## The bulk modulus of crystals that contain silicon: looking for a match

Here we ask which of 13 crystals that contain silicon comes within 6.0 GPa of a bulk modulus of 47.9 GPa. Calculations with PET-MAD-S 1.6 in UPET are run for one candidate after another.

From earlier calculations, we already know the mean nearest-neighbour distance of each candidate. The table below lists these values.

| candidate | structure | mean nearest-neighbour distance (Å) |
|---|---|---|
| PdPtSi2 | Cc | 2.43 |
| Mo2Si3C5 | Imm2 | 1.91 |
| BaCaCd2Si2 | Pmm2 | 2.86 |
| VW2Si3Ge3 | Cm | 2.59 |
| Si7Ge3Sn3C | Cm | 2.29 |
| Pt2SiGe | Pmma | 2.47 |
| Y3Si2F | P-4m2 | 2.61 |
| WSi3C4 | P3m1 | 1.89 |
| Si5CN8 | I-4 | 1.64 |
| Mo3Si5C8 | P3m1 | 1.91 |
| Si4Ge5Sn3 | P3m1 | 2.48 |
| Ta2SiC | Pmm2 | 2.35 |
| WMoSi2Ge2 | C2/m | 2.62 |

Among crystals that contain silicon, a larger mean nearest-neighbour distance usually goes with a lower bulk modulus, according to earlier results. This helps us decide which candidate to try next.

Starting with Ta2SiC, we find a bulk modulus of 205.8 GPa.

We are too high, which points to a crystal with a larger mean nearest-neighbour distance. With 2.86 Å, BaCaCd2Si2 fits, and it gives 44.7 GPa.

This crystal matches the target of 47.9 GPa, so the search ends after two runs.